# A search of crystals that contain magnesium for a given maximum zone-centre phonon frequency without LO shift

The question to be answered is which of 12 crystals that contain magnesium has a maximum zone-centre phonon frequency without LO shift of 342.7 cm⁻¹, within 20.0 cm⁻¹. The maximum zone-centre phonon frequency without LO shift is calculated for one candidate at a time with PET-OMAD-S in UPET 0.3.1. The volume per atom of each candidate is known from earlier calculations and is listed in the table below.

```
candidate	structure	volume per atom (Å³)
MgCuS2	C2/m	17.04
MgCd2Se2S	Imm2	26.19
MgAuPd6	P4/mmm	15.00
MgHf	Cmcm	21.48
Mg5Se4S	Immm	19.64
MgZn3Hg2S6	Cm	21.62
Mg2Cd4Te3Se3	P3m1	30.63
MgSnO3	R-3	11.34
MgCdW2O6	R3	11.31
CaMgW2O8	I-4	11.81
MgZn5Te6	Pmm2	28.84
Mg3As2	P-3m1	20.98
```

Earlier results for crystals that contain magnesium show a tendency for a larger volume per atom to go with a lower maximum zone-centre phonon frequency without LO shift, and this tendency guides the search. For CaMgW2O8, taken first, the maximum zone-centre phonon frequency without LO shift comes out as 892.5 cm⁻¹. This is too high, so a crystal with a larger volume per atom is taken next: MgZn5Te6, whose volume per atom is 28.84 Å³. It gives 268.4 cm⁻¹. From a linear estimate based on the last two results, the target should be met at a volume per atom near 26.81 Å³. The closest candidate left is MgCd2Se2S, with 26.19 Å³, for which 329.5 cm⁻¹ is obtained. The crystal sought has thus been found, after three runs.